From 12 crystals of space group R-3m that contain nitrogen, a crystal with a band gap of 3.66 eV, within 0.10 eV, is to be found. Candidates are calculated singly with PBEsol in the unnamed plane-wave code. The candidates are listed with their known mean atomic mass.

| candidate | mean atomic mass (u) |
|---|---|
| Lu3N2 | 110.58 |
| Mg3ZnC4N8 | 18.65 |
| HgCN2 | 60.15 |
| Ti2CN | 30.44 |
| Ba2N | 96.22 |
| YSc2Al2N5 | 30.28 |
| Y3AlN4 | 43.72 |
| Hf5N4 | 105.39 |
| Ca3LiMgB3N6 | 19.14 |
| CaHfN2 | 61.65 |
| HfTiCN | 63.09 |
| MgCN2 | 16.08 |

In choosing among the candidates, use is made of the observation that, for crystals of space group R-3m that contain nitrogen, a higher mean atomic mass mostly goes with a smaller band gap.

For Ti2CN, the first candidate, the band gap comes out as 0.00 eV.

Since the value is too low, MgCN2 is calculated next for its lower mean atomic mass of 16.08 u. The result is 3.67 eV.

The search among the crystals ends here, since this one fulfils the condition.